Here the aim was a Fermi velocity of 3.55 ×10⁵ m/s, within 0.20 ×10⁵ m/s, among 9 crystals of the Cu3Au type that contain palladium. Each candidate was calculated in turn at the LDA level in FLEUR. For the geometries, we relied on an earlier relaxation with PBEsol. Already known for all candidates, the mean atomic mass is shown below.

```
candidate  mean atomic mass (u)
AlPd3                        87
Au3Pd                       174
LaPd3                       115
Fe3Pd                        68
FePd3                        94
MnPd3                        94
MgPd3                        86
TiPd3                        92
InPd3                       109
```

Earlier results for crystals of the Cu3Au type that contain palladium show that those with a higher mean atomic mass mostly have a higher Fermi velocity, and this trend guided the choice of candidates.

With MnPd3 as the first candidate, the Fermi velocity is 2.83 ×10⁵ m/s. Next, InPd3 was chosen for its higher mean atomic mass of 109 u, since the previous value was too low. It yields 3.56 ×10⁵ m/s. With this result within the tolerance, the crystal meets the target of 3.55 ×10⁵ m/s, and no further candidates were examined.